The task was to find the pressure that brought the lattice parameter a of Co3Ni3Cu2 (R-3m) to 3.8534 Å, within 0.0080 Å. Calculations were done with EAM in LAMMPS. Only the settings 0, 5, 10 and 20 GPa were accessible to the calculations.

The first run, at 0 GPa, gave 4.0135 Å. So far the value had been too high. As pressure usually shortens the lattice parameters, the search continued at 10 GPa, where the result was 3.9196 Å. A linear estimate from the last two runs put the target near 17.1 GPa, so we ran at 20 GPa, the closest setting available. It gave 3.8503 Å. This met the target of 3.8534 Å within the tolerance after three runs in total.